Here we search among 12 crystals that contain germanium for one with a density of 11.3 g/cm³, within 0.4 g/cm³. Each candidate is calculated in turn with LDA in the unnamed code. The mean atomic mass of each candidate is already known and is listed below.

| candidate | structure | mean atomic mass (u) |
|---|---|---|
| SiGe3O8 | P3m1 | 31 |
| ZrSiGe2O8 | C2/m | 33 |
| Pd3PtSi2Ge2 | Cm | 89 |
| GeO2 | P3_121 | 35 |
| GeSn | wurtzite | 96 |
| NiPdSiGe | Pm | 66 |
| Pd2Ir2SiGe | P-6m2 | 116 |
| Mg4SiGe | P4/mmm | 33 |
| Ni2SiGe | Cm | 55 |
| NiGeAs | half-Heusler | 69 |
| Hf4Co7Ge6 | Im-3m | 92 |
| Mn6ZnGeC2 | P4/mmm | 49 |

Among crystals that contain germanium, a higher mean atomic mass has mostly gone together with a higher density in earlier results. This helps us decide which candidate to try. We start with GeO2, which gives 4.5 g/cm³. The result is below the target, so we pick a crystal with a higher mean atomic mass. Hf4Co7Ge6, at 92 u, gives 11.5 g/cm³. Its value matches the target of 11.3 g/cm³ within the tolerance, so this is the crystal the search was meant to find.